The maximum atomic spin moment of crystals that contain vanadium and the search for a set value

The search covers 13 crystals that contain vanadium. Target: a maximum atomic spin moment of 1.531 μB, within 0.030 μB. Each run is one r2SCAN calculation in GPAW 26.7.0 for one candidate. The atomic positions and cells were first relaxed with PBE+D3(BJ).

Here is the density of states near the Fermi level for each candidate, taken from earlier calculations.

```json
[
  {"candidate": "VSn2Se4S2", "structure": "C2/m", "DOS within 0.2 eV of the Fermi level (states/eV per atom)": 0.444},
  {"candidate": "VSbTe4", "structure": "P-6m2", "DOS within 0.2 eV of the Fermi level (states/eV per atom)": 0.384},
  {"candidate": "VInTe4", "structure": "P2/m", "DOS within 0.2 eV of the Fermi level (states/eV per atom)": 0.650},
  {"candidate": "NbVSe4", "structure": "P-6m2", "DOS within 0.2 eV of the Fermi level (states/eV per atom)": 0.454},
  {"candidate": "VBiS4", "structure": "P-6m2", "DOS within 0.2 eV of the Fermi level (states/eV per atom)": 0.504},
  {"candidate": "VSeS", "structure": "P6_3mc", "DOS within 0.2 eV of the Fermi level (states/eV per atom)": 0.176},
  {"candidate": "VAsBr", "structure": "P3m1", "DOS within 0.2 eV of the Fermi level (states/eV per atom)": 0.515},
  {"candidate": "VSe2", "structure": "CdI2 type", "DOS within 0.2 eV of the Fermi level (states/eV per atom)": 0.423},
  {"candidate": "VMoSeS3", "structure": "P3m1", "DOS within 0.2 eV of the Fermi level (states/eV per atom)": 0.179},
  {"candidate": "V2AsPS6", "structure": "Cm", "DOS within 0.2 eV of the Fermi level (states/eV per atom)": 0.480},
  {"candidate": "VMoS4", "structure": "P-6m2", "DOS within 0.2 eV of the Fermi level (states/eV per atom)": 0.136},
  {"candidate": "VSbS4", "structure": "P-6m2", "DOS within 0.2 eV of the Fermi level (states/eV per atom)": 0.299},
  {"candidate": "HfVSe4", "structure": "P2/m", "DOS within 0.2 eV of the Fermi level (states/eV per atom)": 0.347}
]
```

In crystals that contain vanadium, density of states near the Fermi level and maximum atomic spin moment mostly rise together: a higher density of states near the Fermi level goes with a larger maximum atomic spin moment. Earlier results show this, and we use it here.

We start with VSn2Se4S2. The result is 1.392 μB. Too low. We move to a higher density of states near the Fermi level and pick VAsBr, whose density of states near the Fermi level is 0.515 states/eV per atom. This gives 1.135 μB. VAsBr breaks the rule of thumb. Its result moved away from the target. Clearly density of states near the Fermi level is not the only factor. We go on. Since the result is too low, we choose a crystal with a higher density of states near the Fermi level. This is VInTe4, at 0.650 states/eV per atom. Its result is 1.551 μB. The result is within the tolerance of the target. We have found the crystal.